Finding the biaxial strain in the (110) plane that gives LiMg14SbO16 (P4/mmm) a chosen density

Here the biaxial strain in the (110) plane serves as the setting to be tuned. The goal is a density of 3.780 g/cm³ for LiMg14SbO16 (P4/mmm), within 0.009 g/cm³, as calculated with PET-OMAD-S in UPET 0.3.1. The search is restricted to -1.5, -0.75, 0, +0.75 and +1.5 %, since runs are possible at these settings alone.

A first calculation is made at 0 %. It yields 3.823 g/cm³.

It is known that stretching a crystal usually lowers its density. With the current value too high, this fixes the side on which the next setting lies. The run at +0.75 % gave 3.780 g/cm³. The result meets the target of 3.780 g/cm³ within the tolerance. No further run is needed, and the search ends after two runs.